Screening crystals of space group P6_222 for a target minimum direct gap

The task is to find, among 11 crystals of space group P6_222, a crystal with a minimum direct gap of 1.27 eV to within 0.30 eV. Each candidate is calculated in turn with HSE06@PBE in GPAW. All structures had previously been relaxed with PBEsol, a different method from the one used for the properties. The following table collects the mean atomic mass, which is known in advance for all candidates.

```
candidate  mean atomic mass (u)
ZnTe                         96
CaSO4                        23
CaSeO4                       31
GeS2                         46
SiO2                         20
CdTe                        120
SiS2                         31
LuPO4                        45
SnO2                         50
BeF2                         16
SiSe2                        62
```

For crystals of space group P6_222, earlier results indicate that the minimum direct gap is mostly smaller where the mean atomic mass is higher, and the search made use of this. Starting with SnO2, the calculated minimum direct gap is 3.75 eV. To bring the result down, we choose a crystal with a higher mean atomic mass, SiSe2 at 62 u, which gives 1.85 eV. The value exceeds the target, so the next candidate has a higher mean atomic mass. This is ZnTe, with 96 u, and it gives 1.28 eV. Its value matches the target of 1.27 eV within the tolerance, so this crystal is the one the search was looking for.